Our question concerns ZnCdW2O8 (P2): for which strain along [100] under uniaxial stress is its uniaxial stress equal to -0.940 GPa, within a tolerance of 0.200 GPa? We answer it by calculation, using SevenNet 0.13.0 with SevenNet-l3i5. The available settings are limited to -1.6, -0.8, +0.8 and +1.6 %, and the answer must be sought among these.

Our starting point is -1.6 %, which gives -1.825 GPa. The current value is too low. From physics we expect the following: more stretching needs more tensile stress. Following this, we continue with +0.8 % and obtain 0.911 GPa.

A straight line through the last two results reaches the target at about -0.82 %. The nearest available setting is -0.8 %, which gives -0.915 GPa. This is within the tolerance of the target, so the search ends here after three runs.